# Effective hole mass across crystals that contain scandium: looking for a match

Using r2SCAN in Quantum ESPRESSO, I compute the effective hole mass of one candidate after another among 8 crystals that contain scandium until one is at 1.84 mₑ to within 0.05 mₑ. I used structures relaxed beforehand with PBE. Here is the minimum direct gap of each candidate, as known from earlier work:

\begin{tabular}{lr}
\hline
candidate & minimum direct gap (eV) \\
\hline
LaScO3 (P-3m1) & 3.5 \\
ScAl2BN4 (P3m1) & 2.7 \\
YScN2 (P4/mmm) & 0.5 \\
ScCuS2 (P3m1) & 1.9 \\
ScAl2BP4 (P3m1) & 1.0 \\
YScB2O6 (R-3) & 5.2 \\
ScNbO4 (P-4m2) & 2.5 \\
LaYSc2O6 (P-3m1) & 3.8 \\
\hline
\end{tabular}

Among crystals that contain scandium, a larger minimum direct gap has mostly gone with a larger effective hole mass in earlier results, so I let that guide the choice.

1. Candidate 1 is LaScO3 (P-3m1). Result: 3.60 mₑ.
2. Above target. Next candidate: YScN2, minimum direct gap 0.5 eV, which is smaller. It gives 0.36 mₑ.
3. A straight line through the last two results puts the target at a minimum direct gap of about 1.9 eV. Among those left, ScCuS2 comes nearest (1.9 eV), and it gives 0.57 mₑ.
4. Below target. Next candidate: ScAl2BN4, minimum direct gap 2.7 eV, which is larger. It gives 1.09 mₑ.

I am closing this search without a match. Going by the results so far and the rule I used to pick candidates, the crystal I want should have a minimum direct gap between 2.7 eV and 3.5 eV, but none of the untried candidates falls in that range. The closest I got, after four runs, was 1.09 mₑ, for ScAl2BN4.